It was to be found at which biaxial strain in the (0001) plane the minimum optical phonon frequency of MnSe (NiAs type) comes to 77.05 cm⁻¹, within 1.00 cm⁻¹. For this, calculations were run with PBE in GPAW 26.7.0. Runs can only be carried out at the following settings: -2, -1, 0, +1 and +2 %.

A value of 82.97 cm⁻¹ was obtained from the first run, at 0 %. Too high a value was obtained, and one run does not show which way to go. A second run at -2 % gave 96.02 cm⁻¹. From a straight line through the last two runs, the target is expected at about +0.9 %. The closest available setting is +1 %, and it gave 77.63 cm⁻¹. This agrees with the target of 77.05 cm⁻¹ within the tolerance. In total, three runs were made.